We want to find the share of Mg replaced by Cd at which MgZnSeS (P3m1) has a volume per atom of 24.7 Å³, give or take 0.1 Å³. To do so, we run calculations with PBE in the unnamed plane-wave code. The calculations can only be carried out at a fixed set of settings, namely 0, 33.3, 66.7 and 100 %.

Starting at 0 %, the calculation returns 23.4 Å³. The first run already used a setting at one end of the available range, and its result came out too low. That leaves only settings on one side to try, so the next run uses 33.3 %. It gives 23.8 Å³. The last step went the right way but not far enough, so the next run is at 66.7 %, further on. It gives 24.2 Å³. The result has moved toward the target but has not reached it, so we continue to 100 % and get 24.7 Å³. This result is within the tolerance, which brings the search to an end.